The aim is a volume per atom of 11.91 Å³ for La2MgTiO6 (P2_1/c), within 0.04 Å³, and the setting to vary is the pressure. Each run is a CHGNet 0.3.0 calculation in the chgnet package. I can only run the calculation at 0, 3, 6, 9 and 12 GPa, so I will restrict the search to these settings.

To start, I take 6 GPa and get 12.02 Å³. Since the value is too high and pressure lowers the volume per atom, I shift to 12 GPa. The result there is 11.62 Å³. A linear estimate based on the last two runs points to about 7.6 GPa. At 9 GPa, the nearest available setting, the result is 11.82 Å³. Between 6 GPa and 9 GPa there is no further setting to try, and the target 11.91 Å³ lies between their results. Neither result is within the tolerance. I take 9 GPa as the closest, giving 11.82 Å³, and estimate by a straight line that 7.6 GPa would hit the target.